# Matching a set mean nearest-neighbour distance among crystals that contain carbon

Which of 12 crystals that contain carbon has a mean nearest-neighbour distance of 1.996 Å, within 0.030 Å? The mean nearest-neighbour distance is calculated with MACE-MPA-0 in MACE 0.3.16, one candidate at a time.

Known mean atomic masses of the candidates:

```
candidate    structure  mean atomic mass (u)
Zr3W3C5             Cm                    80
NbC        zinc blende                    52
RuWCN             Pmm2                    78
Na2CO3            C2/m                    18
Ti3VCN3           Amm2                    31
Ti4CN3            C2/m                    31
TiSiCO6             P2                    20
NaTi2SbC        P4/mmm                    50
Si3GeC2          I-4m2                    30
ZrTi2C3         I4/mmm                    37
MoC             P6_3mc                    54
Sn5C3            P-43m                    79
```

Earlier results show a pattern for crystals that contain carbon. Those with a higher mean atomic mass mostly also have a larger mean nearest-neighbour distance, which guides the next pick. For Sn5C3, the first candidate, the result is 2.329 Å. Too high, so next is NaTi2SbC, with its lower mean atomic mass (50 u). It comes out at 2.343 Å. This runs against the rule of thumb: NaTi2SbC lands further from the target. Mean atomic mass is not the only factor. To lower the result, Na2CO3 is tried, with a lower mean atomic mass of 18 u. It gives 1.700 Å. The result falls short, so the search moves to a higher mean atomic mass: ZrTi2C3 (37 u) yields 2.150 Å. On a straight line through the last two points, the target lies near a mean atomic mass of 30 u. Si3GeC2 (30 u) is nearest and yields 1.995 Å. That matches the target of 1.996 Å, so this is the crystal sought. The search ends after five runs.